**Tuning the strain normal to the plane of Ga2InSbAs2 (Imm2) through the biaxial strain in the (001) plane**

To find the biaxial strain in the (001) plane at which Ga2InSbAs2 (Imm2) has a strain normal to the plane of 1.008 %, within 0.200 %, a series of PBEsol calculations was run in the unnamed code. Runs can be performed at -2, -1, +1 and +2 %, and at no settings in between.

At -2 %, the first calculation gives a value of 1.915 %.

At this point the result is too high. It is known that a crystal that is stretched in a plane usually gets thinner across it. This points the search toward -1 %, where the value is 0.963 %. That value is close enough to the target of 1.008 %, and no further runs are needed.